The task is to find which of 13 sheets that contain chlorine has an ionisation energy of 7.81 eV, within 0.09 eV. Single-candidate runs with rev-vdW-DF2 in VASP are used.

The candidates and their band gap, taken from earlier calculations:

```
candidate           form  band gap (eV)
Cr3AlCl4O4  single layer          0.885
CrClO       single layer          0.671
MnCl2           2 layers          1.480
AgPb4ClO4   single layer          2.657
BeCl2       single layer          5.899
TiNiCl6     single layer          1.217
Ge2NCl      single layer          1.000
ScFeCl6         2 layers          0.610
CoAs2PCl2       2 layers          0.208
ZnCl2           4 layers          4.133
CoIrCl6     single layer          1.054
ScAlCl6         2 layers          3.753
MnGeCl6     single layer          0.802
```

Among sheets that contain chlorine, a larger band gap mostly goes with a higher ionisation energy, according to earlier results. The choice of the next candidate follows this trend.

The first candidate is TiNiCl6. Its ionisation energy comes out as 7.02 eV. Since the result falls short of the target, the search turns to AgPb4ClO4, whose band gap is larger, at 2.657 eV. Its result is 5.61 eV. Contrary to the rule, AgPb4ClO4 lies further from the target than the previous candidate, so the band gap does not determine the result alone. Since the result falls short of the target, the search turns to BeCl2, whose band gap is larger, at 5.899 eV. Its result is 7.79 eV. With a deviation from 7.81 eV inside the tolerance, this crystal is the one sought.